Problem: find a crystal among 10 crystals of space group P-3m1 with a mean nearest-neighbour distance of 2.2390 Å, within 0.0300 Å. Method: calculate the mean nearest-neighbour distance with PET-OMat-S in UPET 0.3.1, candidate by candidate. For all candidates, the mean atomic mass is known in advance:

| candidate | mean atomic mass (u) |
|---|---|
| HgPd2Se3 | 108.4 |
| CaMn2Sb2 | 78.7 |
| Cs3Sb2Cl9 | 68.7 |
| SrCd2Sb2 | 111.2 |
| Sr3Zr2NbO9 | 45.5 |
| In2Pd9Sn | 108.8 |
| CrAuSe2 | 101.7 |
| V2N3 | 28.8 |
| Ho2TeO2 | 97.9 |
| Hf8Al4CN3 | 99.4 |

Among crystals of space group P-3m1, a higher mean atomic mass mostly goes with a larger mean nearest-neighbour distance, according to earlier results. We use this to choose the next candidate.

We begin with Cs3Sb2Cl9. Its mean nearest-neighbour distance comes out as 2.8799 Å.

This is too high, so the next candidate should have a lower mean atomic mass: V2N3, with 28.8 u. It gives 1.7507 Å.

The linear estimate from the last two results is a mean atomic mass of about 46.1 u. Of the crystals left, Sr3Zr2NbO9, at 45.5 u, is nearest, and it gives 2.2299 Å.

Since this result lies within the tolerance, this crystal is the one sought.